**Shear modulus of ZnCd2Te3 (C2) as a function of share of Te replaced by S**

The target is a shear modulus of 22.67 GPa for ZnCd2Te3 (C2), within 0.80 GPa. The setting to vary is the share of Te replaced by S. Each run uses Stillinger-Weber in LAMMPS. Runs are possible only at 0, 16.7, 50 and 83.3 %.

Start at 50 %. The result is 28.37 GPa. This is too high. One run does not show which way to go. So a second run is made at 0 %. It gives 20.29 GPa.

A linear estimate from the last two runs gives about 15 %. The closest setting we can use is 16.7 %. The result is 22.38 GPa. That is close enough. The search took three runs.

For reference, the table below shows each run in turn.

| share replaced (%) | shear modulus (GPa) |
|---|---|
| 50 | 28.37 |
| 0 | 20.29 |
| 16.7 | 22.38 |